The task is to find the strain along [1-100] under uniaxial stress that brings the transverse strain of ZnO (wurtzite) to −0.54 % within 0.05 %. To this end, calculations were performed with PBE+U in VASP. The runs are restricted to -1.6, -0.8, +0.8 and +1.6 %, and no other settings are available.

The initial run was made at +0.8 % and produced −0.27 %.

It is established that a crystal that is stretched in one direction usually shrinks across it. Given that the value so far is too high, the next setting to examine is +1.6 %, and its result is −0.54 %.

The tolerance is met, and the search is accordingly closed.